Finding the pressure that gives ThAu2 (P6/mmm) its target volume per atom

This memo tracks a search: for ThAu2 (P6/mmm), what pressure brings the volume per atom to 22.139 Å³ within 0.050 Å³? Each run uses r2SCAN in the unnamed plane-wave code. The settings available for runs are 0, 1.5, 3, 4.5 and 6 GPa, and only those.

First up is 0 GPa, giving 22.729 Å³. So far the result is too high. We know that pressure lowers the volume per atom, so that points to 1.5 GPa as the next setting. It gives 22.432 Å³.

A straight line through the last two runs reaches the target at about 3.0 GPa. The nearest available setting is 3 GPa, which gives 22.156 Å³. That is inside the tolerance, so the search stops here after three runs.